We want the pressure at which CuPd (CsCl type) has a change in volume per atom of -4.1 %, to within 0.2 %. To find it we run MS-B86bl in VASP at several settings. Runs are possible only at 4, 8, 12 and 16 GPa.

Starting point: 4 GPa, which gives -2.2 %.

Because the first run already used an extreme setting and its value was too high, the search can only move in one direction. We tried 8 GPa next, which gives -4.1 %. The run at 8 GPa gives -4.1 %, within tolerance. We needed two runs to get there.